**Which pressure puts the lattice parameter c of Os2B3C (Pmn2_1) where we want it**

To find the pressure that brings the lattice parameter c of Os2B3C (Pmn2_1) to 4.599 Å (within 0.003 Å), I ran a series of PBE calculations with VASP. The choice is limited to 0, 4, 8 and 12 GPa, so any answer has to be one of those.

Starting at 0 GPa, the run gives 4.618 Å. The value so far is too high. Since pressure usually shortens the lattice parameters, the next setting to try is 4 GPa, and that gives 4.599 Å. That is within the tolerance, so the search stops here.